**Matching a target density in HfNi2Sb (P6_3/mmc) by varying the biaxial strain in the (11-20) plane**

For HfNi2Sb (P6_3/mmc), a density of 10.736 g/cm³ is wanted, within 0.020 g/cm³. The biaxial strain in the (11-20) plane that gives it is found from PBE calculations in VASP. Only the settings -1.5, 0, +1.5 and +3 % are available for runs.

At 0 %, a first value of 10.894 g/cm³ is obtained. The present value is too high. The side to search is set by a known relation: stretching a crystal usually lowers its density. Accordingly +1.5 % is used. It yields 10.734 g/cm³.

The run at +1.5 % gives 10.734 g/cm³. The target is met. The search took two runs. If the runs are interpolated, 10.736 g/cm³ is reached at about +1.48 %.